## Worked example: which share of Se replaced by S yields the wanted density for Se (P3_221)

The task is to find the share of Se replaced by S that brings the density of Se (P3_221) to 3.5 g/cm³, within 0.2 g/cm³. Each run is a calculation with revPBE+D3(BJ) in VASP. Runs are possible only at the settings 0, 33.3, 66.7 and 100 %.

Step 1: run at 100 %. The value is 2.4 g/cm³. A first result below the target at the outermost setting leaves only one direction open. The search therefore turns to 66.7 % and finds 3.6 g/cm³. This lies within the tolerance, so we are done.